The aim is to find the strain along [1-100] under uniaxial stress at which Hf3V2Te2Se8 (P3m1) has a volume per atom of 22.746 Å³, within 0.010 Å³. Each run is a PBE+D3(BJ) calculation in VASP. No settings other than -0.75, 0, +0.75 and +1.5 % can be run.

Starting at 0 % gives 22.827 Å³.

The search moves to -0.75 %, because the value is too high and stretching a crystal usually gives it more volume. At -0.75 % the result is 22.741 Å³. This matches the target within tolerance. Two runs in total.